**Selection by effective hole mass from crystals of three elements**

The task in this entry is to find, among 12 crystals of three elements, one whose effective hole mass is 0.845 mₑ within 0.070 mₑ. Each candidate is calculated separately with PBEsol in SIESTA 5.4.2. Before these calculations I relaxed the crystal structures with a different method, PBE.

For each candidate, the table gives its minimum direct gap from earlier calculations.

| candidate | minimum direct gap (eV) |
|---|---|
| VCoSi (half-Heusler) | 1.05 |
| AuBS2 (I-42d) | 1.83 |
| YAl3N4 (C2/m) | 2.14 |
| HfZnO3 (R3c) | 3.46 |
| CaAl2S4 (spinel) | 2.56 |
| Ga3In2P5 (I-4m2) | 0.97 |
| Zr3HfSe8 (I-42m) | 0.68 |
| Zr3Si3N8 (R3) | 2.33 |
| Sc3InO6 (Cm) | 3.40 |
| AlGa5P6 (P3m1) | 1.32 |
| Al2AsP (P3m1) | 1.75 |
| CoAsP (P2_1) | 0.38 |

For crystals of three elements, earlier results show that a larger effective hole mass mostly comes with a larger minimum direct gap. This guides my choice among the candidates.

1. The first candidate is AlGa5P6, and its effective hole mass comes out as 0.258 mₑ.
2. Since the result lies below the target, I choose a candidate with a larger minimum direct gap. It is YAl3N4 (2.14 eV), and the result is 0.520 mₑ.
3. On a straight line through the last two results the target lies at a minimum direct gap of about 3.16 eV, so I go to Sc3InO6, which comes nearest among the rest at 3.40 eV. It yields 2.598 mₑ.
4. A straight line through the last two results puts the target at a minimum direct gap of about 2.34 eV. Of the candidates left, Zr3Si3N8 comes nearest with 2.33 eV, and it gives 1.895 mₑ.

After four runs, I have not found a suitable crystal. The results and the search rule place the minimum direct gap of the wanted crystal between 2.14 eV and 2.33 eV, and no candidate left untried lies in that interval. The nearest value I obtained was 0.520 mₑ, for YAl3N4.